The aim is to find the biaxial strain in the (001) plane at which Ni2PdPtSi4 (Pm) attains a density of 8.39 g/cm³ (tolerance 0.01 g/cm³). Calculations with PBEsol in VASP 6.6.1 are used to answer this. The runs were restricted to -1.6, -0.8, 0, +0.8 and +1.6 %, and no other settings can be evaluated.

The first run, at 0 %, gives 8.26 g/cm³.

At this stage the result is too low. It is known that stretching a crystal usually lowers its density. The search therefore moves to -1.6 %, where the value is 8.39 g/cm³.

The value is sufficiently close to the target of 8.39 g/cm³, and the search is complete after two runs.